Calculations with SevenNet-l3i5 in SevenNet are used to find which of 11 crystals that contain tantalum reaches an elastic constant C44 of 56.59 GPa, within 6.00 GPa. We go through the candidates one by one.

Before we begin, it helps to see what is known. Earlier calculations give the following volumes per atom for the candidates.

```
candidate,structure,volume per atom (Å³)
Ta2WCN2,P3m1,10.8
TiTaNbN3,I4mm,10.5
LaScTaNbO8,I-4,12.9
Ta2GeC,P3m1,16.7
ZrTaNb2N4,P3m1,11.2
Ba2TaRuO6,P4/mmm,13.8
TaMnFe4,P-6m2,12.4
Cs2TaCl6,Fm-3m,33.7
TaAs,I4_1md,17.7
TaNb,CsCl type,18.3
TaNbMo2P4,P3m1,15.4
```

In earlier results for crystals that contain tantalum, crystals with a larger volume per atom mostly show a lower elastic constant C44. The choice of candidate follows this trend.

1. The first candidate is ZrTaNb2N4, which gives 146.86 GPa.
2. That is too high, so next we pick a crystal with a larger volume per atom: TaNb, at 18.3 Å³. It gives 3.29 GPa.
3. The last two results define a straight line. It reaches the target at a volume per atom of roughly 15.7 Å³, so we take TaNbMo2P4, with 15.4 Å³. The result is 141.05 GPa.
4. The value is above the target. We therefore choose TaAs, which has a larger volume per atom of 17.7 Å³, and obtain 72.47 GPa.

In all, four runs were made, and none produced the crystal we were after. The rule that steered the search, read together with these results, places the wanted volume per atom between 17.7 Å³ and 18.3 Å³. No untried candidate has a value there. The closest was TaAs, at 72.47 GPa.